Using VASP 6.6.1 with HSE06, we determine the pressure at which the lattice parameter a of ZnTe (P6_422) comes to 4.1753 Å, allowing a tolerance of 0.0090 Å. Runs are limited to 0, 2, 4, 6 and 8 GPa, and no intermediate settings are available.

We begin at 0 GPa, which gives 4.3124 Å.

Physically, pressure usually shortens the lattice parameters. As the value so far is too high, the next run was made with 4 GPa, which yields 4.2107 Å.

A linear estimate from the last two results places the target near 5.4 GPa. We therefore run at 6 GPa, the closest available setting, and obtain 4.1692 Å.

The target value is thus reached within the tolerance, and the search ends at this point.